### Ti5Al2C3 (R-3m): finding the biaxial strain in the (11-20) plane that gives a chosen strain normal to the plane

The task is to find the biaxial strain in the (11-20) plane that gives Ti5Al2C3 (R-3m) a strain normal to the plane of 0.875 %, to within 0.080 %. The strain normal to the plane is calculated with PBEsol in the unnamed code. Calculations can be run only at the settings -2, -1, +1 and +2 %.

The first run, at +2 %, gives -0.758 %. The current value is too low. Since a crystal that is stretched in a plane usually gets thinner across it, the setting should move accordingly. The next run uses +1 %. Its value is -0.398 %. A straight line through the last two runs reaches the target at about -2.5 %. The nearest available setting is -2 %, and it gives 0.923 %. This value is close enough to the target of 0.875 %. No further run is needed.

The complete sequence of runs is given in the table that follows. Each row corresponds to one run, in chronological order.

| strain (%) | normal strain (%) |
|---|---|
| 2 | -0.758 |
| 1 | -0.398 |
| -2 | 0.923 |